### Searching among crystals of space group P6/mmm that contain germanium for a chosen volume per atom

To find which of 13 crystals of space group P6/mmm that contain germanium reaches a volume per atom of 16.444 Å³ within 0.200 Å³, candidates are calculated in turn with PBEsol in the unnamed code.

The mean atomic mass of each candidate is known beforehand and appears in the table below.

| candidate | mean atomic mass (u) |
|---|---|
| CdRe3Ge2 | 136.05 |
| LaIr3Ge2 | 143.47 |
| VCo6Ge6 | 64.64 |
| NbIr6Ge6 | 129.39 |
| GaRh3Ge2 | 87.29 |
| GaCo3Ge2 | 65.30 |
| ZrCo6Ge6 | 67.74 |
| GaRu3Ge2 | 86.37 |
| NbRh6Ge6 | 88.17 |
| TiCo6Ge6 | 64.40 |
| HfFe6Ge6 | 73.03 |
| LaPd2Ge3 | 94.94 |
| MnCoGe2 | 64.78 |

Among crystals of space group P6/mmm that contain germanium, a higher mean atomic mass has mostly gone together with a larger volume per atom in earlier results, and the search uses this as a guide. Starting with CdRe3Ge2, we obtain 17.683 Å³. As the result exceeds the target, we turn to a crystal with a lower mean atomic mass, namely LaPd2Ge3 (94.94 u), which yields 18.515 Å³. Against the rule of thumb, LaPd2Ge3 gave a value further from the target. The mean atomic mass alone does not decide the outcome, and the search goes on. To bring the value down toward the target, we move to a lower mean atomic mass with ZrCo6Ge6, whose mean atomic mass is 67.74 u. Its result is 12.759 Å³. A straight line through the last two results puts the target at a mean atomic mass of about 85.15 u. Of the candidates left, GaRu3Ge2 (86.37 u) comes nearest, and it gave 16.374 Å³. The result falls within the tolerance, so this crystal is the one sought, found after four runs.